Our question concerns Si (diamond): for which biaxial strain in the (110) plane is its in-plane stress equal to 5.11 GPa, within a tolerance of 0.70 GPa? We answer it by calculation, using VASP with Hartree-Fock. In the present case, a calculation can be run at -3, -1.5, +1.5 and +3 % only.

We begin at +1.5 % and obtain 3.75 GPa.

The value so far is too low. We know that more stretching needs more tensile stress, so the next setting to try is +3 %. It gives 7.12 GPa.

This search finds no suitable setting. The target of 5.11 GPa lies between the results of the neighbouring settings +1.5 % and +3 %, and both are outside the tolerance. The result of +1.5 %, 3.75 GPa, is the closer one. If we draw a straight line between the two results, it reaches the target at about +2.1 %.